Finding the pressure that gives Al3In2P4N (R3m) the wanted lattice parameter c

Which pressure gives Al3In2P4N (R3m) a lattice parameter c of 47.88 Å, within 0.03 Å? Calculations with SevenNet-0 in SevenNet settle this. Only 0, 2, 4 and 6 GPa are available as settings for the runs.

Starting at 0 GPa, we obtain 48.11 Å.
The current value is too high. Physics tells us that pressure usually shortens the lattice parameters. On that basis we pick 2 GPa next and get 47.89 Å.
This meets the target of 47.88 Å within the tolerance, which ends the search after two runs.